The task is to find the biaxial strain in the (0001) plane that brings the strain normal to the plane of Al3InN4 (P3m1) to -1.0 %. A deviation of up to 0.1 % is accepted. We use PET-MAD-S 1.6 in UPET. The calculations can be done at -2, -1, +1 and +2 % only.

We start at -2 %. The result is 1.1 %.
The value so far is too high. It is known that a crystal that is stretched in a plane usually gets thinner across it. The next run therefore used -1 % and gave 0.5 %.
The direction was right, the step too short. A run at +1 % goes further and gives -0.6 %.
Drawing a straight line through the last two results gives about +1.7 %. The run at +2 %, the nearest setting, yields -1.2 %.
The search ends without a match. The settings +1 % and +2 % are neighbours, and the target of -1.0 % lies between their results. Neither result is within the tolerance. The closest is +2 %, with -1.2 %. A straight line between the two results reaches the target at about +1.7 %.